# Picking one of the films that contain bromine by its ionisation energy

Our question: which of 12 films that contain bromine has an ionisation energy of 5.81 eV, within 0.10 eV? We calculate the ionisation energy for one candidate at a time, with HSE06 in VASP. The crystal structures were relaxed beforehand, with PBEsol.

Each candidate's band gap is known from earlier calculations. The table lists them.

```json
[
  {"candidate": "NaAsBrF5(001)", "crystal structure": "–", "film": "8 Å, Br at the surface", "band gap (eV)": 4.5},
  {"candidate": "Cs2WBr2Cl4(110)", "crystal structure": "–", "film": "7 Å, Br at the surface", "band gap (eV)": 0.5},
  {"candidate": "Li2BrCl(11-20)", "crystal structure": "P3m1", "film": "4.0 Å", "band gap (eV)": 6.7},
  {"candidate": "Rb2CaH3Br(001)", "crystal structure": "–", "film": "15 Å, Br at the surface", "band gap (eV)": 4.8},
  {"candidate": "CsPbBr3(010)", "crystal structure": "Pnma", "film": "4.5 Å", "band gap (eV)": 4.7},
  {"candidate": "LiAg2Br3(100)", "crystal structure": "Cmmm", "film": "8.4 Å", "band gap (eV)": 2.4},
  {"candidate": "LiBr(10-10)", "crystal structure": "wurtzite", "film": "14.3 Å", "band gap (eV)": 6.1},
  {"candidate": "CaBr2(001)", "crystal structure": "Pnnm", "film": "6.5 Å", "band gap (eV)": 5.2},
  {"candidate": "Cs3H3Br2F4(100)", "crystal structure": "–", "film": "9 Å, Br at the surface", "band gap (eV)": 5.3},
  {"candidate": "Cs2PtH2Br4(110)", "crystal structure": "–", "film": "8 Å, H at the surface", "band gap (eV)": 3.7},
  {"candidate": "CaCdAsBr(11-20)", "crystal structure": "P-6m2", "film": "4.8 Å", "band gap (eV)": 2.7},
  {"candidate": "Ge3Br(111)", "crystal structure": "–", "film": "10 Å, H-capped, Br at the surface", "band gap (eV)": 1.0}
]
```

In earlier results for films that contain bromine, band gap and ionisation energy mostly rise together. So we pick candidates by their band gap.

The first candidate is Li2BrCl(11-20). Its ionisation energy comes out at 8.37 eV. Too high, so the next pick has a smaller band gap. That is LiAg2Br3(100), at 2.4 eV, and it comes out at 5.87 eV. That is our crystal. In total we made two runs.